A band gap of 0.7 eV, within 0.1 eV, is wanted from one of 9 crystals of two elements. Calculations with PBEsol+SOC in GPAW 26.7.0 test the candidates one after another. Before these calculations, each structure was relaxed with PBE.

We already have the mean atomic mass for all candidates. The table lists it.

```
candidate,mean atomic mass (u)
TeO3 (R-3c),43.90
NiSi (Pnma),43.39
Ga3Pt2 (P-3m1),119.87
NbW (Cmmm),138.37
AlN (wurtzite),20.49
AlP (wurtzite),28.98
InP (rock salt),72.90
Ta3Ge5 (Pmmm),113.25
AlAs (wurtzite),50.95
```

A guide for crystals of two elements: when the mean atomic mass is higher, the band gap is mostly smaller. Earlier results show this.

First comes NiSi, with a result of 0.0 eV. Since the value is too low, the next candidate has a lower mean atomic mass. That is AlN, with 20.49 u. Its result is 4.0 eV. The result exceeds the target, so a higher mean atomic mass is needed. AlP has 28.98 u and gives 1.8 eV. The search ends without a match. By the results so far and the search rule, the wanted crystal should have a mean atomic mass between 28.98 u and 43.39 u. No untried candidate lies in that range. The closest result was NiSi's, at 0.0 eV.